Here the task is to find, among 12 crystals that contain mercury, a crystal with a density of 7.1 g/cm³, within 0.1 g/cm³. The density is calculated in VASP 6.6.1 with PBE+D4, candidate by candidate. The following table gives the known mean atomic mass of every candidate.

\begin{tabular}{lr}
\hline
candidate & mean atomic mass (u) \\
\hline
HgSe (zinc blende) & 140 \\
ZnHgS2 (P3m1) & 83 \\
CdHgTeS (P3m1) & 118 \\
MgHgS2 (P3m1) & 72 \\
CuHgTeS (P3m1) & 106 \\
HgO (P3\_121) & 108 \\
Hg2TeSe (P-4m2) & 152 \\
HgSe (P3\_221) & 140 \\
Hg3SeS2 (C2) & 124 \\
HgZnTe2 (P-4m2) & 130 \\
CdHgS2 (P3m1) & 94 \\
HgS (P3\_221) & 116 \\
\hline
\end{tabular}

Since earlier results for crystals that contain mercury mostly pair a higher mean atomic mass with a higher density, the candidates are chosen accordingly.

The calculation for the first candidate, Hg3SeS2, yields 8.4 g/cm³. The result is too high. The next candidate therefore has a lower mean atomic mass: CuHgTeS, at 106 u, which gives 7.1 g/cm³. The result agrees with 7.1 g/cm³ within the tolerance, which identifies this crystal as the one sought.